We require the pressure that brings the maximum zone-centre phonon frequency without LO shift of N2O (Pnma) to 2519.5 cm⁻¹ (tolerance 3.0 cm⁻¹). Runs were made with VASP at the HSE06+D3 level. Only the settings 0, 1, 2 and 4 GPa are available for calculation.

Starting at 0 GPa, the value obtained is 2499.2 cm⁻¹. Starting from an extreme setting produced a value that is too low, so every remaining candidate lies on the opposite side. Running 1 GPa next yields 2506.5 cm⁻¹.

A straight line through the last two runs suggests 2.8 GPa. The nearest setting that can be used is 2 GPa, giving 2512.5 cm⁻¹. The last two runs, joined by a straight line, point to about 3.2 GPa. The run at 4 GPa, the nearest available, gives 2525.3 cm⁻¹. The target of 2519.5 cm⁻¹ falls between the results for the neighbouring settings 2 GPa and 4 GPa. Neither is within tolerance, so the search closes with no setting found. The best available is 4 GPa at 2525.3 cm⁻¹, and a straight-line estimate puts the target near 3.1 GPa.